For Li2O (antifluorite), we look for the pressure that gives a shear modulus of 83.1 GPa, to within 1.0 GPa. Each run is a PBEsol calculation in Quantum ESPRESSO. We can carry out runs at 0, 2.5, 5 and 10 GPa and at no other settings.

Starting at 0 GPa, we find 71.1 GPa.

Starting at an end of the range gave a value that was too low. That leaves a single direction to search in, and the next choice is 5 GPa. It yields 79.8 GPa.

Since we are closer but not yet there, the next run goes further, to 10 GPa. It gives 87.0 GPa.

No available setting meets the tolerance. The neighbours 5 GPa and 10 GPa bracket 83.1 GPa, yet both miss it by too much. The best we can offer is 5 GPa, which gives 79.8 GPa. Interpolating linearly between them puts the target at roughly 7.3 GPa.